### Adjustment of pressure to set the Poisson's ratio of LiCoO2 (R-3m)

Calculations with PBEsol in VASP 6.6.1 were used to find the pressure giving LiCoO2 (R-3m) a Poisson's ratio of 0.265, within 0.001. No runs were possible between or beyond the listed settings, which were 0, 5, 10 and 15 GPa.

The run at 10 GPa came first and gave 0.270. The value was too high. With only one run, the direction was unknown, so a second run followed at 5 GPa, giving 0.265. With this the target was reached within the tolerance. The search took two runs in total.